Which of the 11 crystals that contain bromine reaches a density of 10.08 g/cm³, within 0.30 g/cm³? The candidates are calculated in turn with PBE, using the unnamed code. The table below lists the candidates together with their mean atomic mass, which is already known.

```json
[
  {"candidate": "KBr (CsCl type)", "mean atomic mass (u)": 59.5},
  {"candidate": "Ta3Br2 (R-3m)", "mean atomic mass (u)": 140.5},
  {"candidate": "Be3Br2 (R-3c)", "mean atomic mass (u)": 37.4},
  {"candidate": "CdBr3 (Cu3Au type)", "mean atomic mass (u)": 88.0},
  {"candidate": "TiBr (zinc blende)", "mean atomic mass (u)": 63.9},
  {"candidate": "Ta5Br3 (P4/mmm)", "mean atomic mass (u)": 143.1},
  {"candidate": "CoBr (P6/mmm)", "mean atomic mass (u)": 69.4},
  {"candidate": "HfBr (rock salt)", "mean atomic mass (u)": 129.2},
  {"candidate": "Si4Br3 (P-3m1)", "mean atomic mass (u)": 50.3},
  {"candidate": "BeBr2 (fluorite)", "mean atomic mass (u)": 56.3},
  {"candidate": "Cs2SrBr4 (P4/mmm)", "mean atomic mass (u)": 96.2}
]
```

In earlier results for crystals that contain bromine, the mean atomic mass and the density mostly rise together: a higher mean atomic mass goes with a higher density. This is used to select the next candidate. The search opens with Be3Br2. Its density is 2.70 g/cm³. The value is below the target, which points to a higher mean atomic mass. Accordingly, Ta3Br2 (mean atomic mass 140.5 u) is calculated and gives 10.52 g/cm³. The last two results indicate, by a linear estimate, a mean atomic mass of roughly 134.7 u. Among those left, HfBr with 129.2 u is nearest, and its result is 9.84 g/cm³. This crystal is therefore the one that was sought, and the search ends here.